To find the pressure at which the lattice parameter c of BiSbO4 (P-4m2) comes to 5.5950 Å (within 0.0100 Å), I ran PBE calculations in CP2K. Runs were only possible at 0, 4, 8 and 12 GPa, so the answer is limited to those points.

First try: 0 GPa, which gives 5.7731 Å. Here the physics helps: pressure usually shortens the lattice parameters. With the current value too high, the search moves to 8 GPa, giving 5.5995 Å. Close enough: the result is within tolerance, and two runs were needed in total.